For HfSiO4 (R-3m), we look for the biaxial strain in the (0001) plane that gives an in-plane stress of 1.14 GPa (within 0.20 GPa). Calculations with PBE in Quantum ESPRESSO will tell us. Our choice is limited to -1.5, -0.75, +0.75 and +1.5 %. Any other setting is outside what we can compute.

First try: +1.5 %. This gives 2.15 GPa. Physics tells us that more stretching needs more tensile stress. The value is too high, so we step to +0.75 %. The result is 1.06 GPa. This is close enough to the target of 1.14 GPa. We stop here.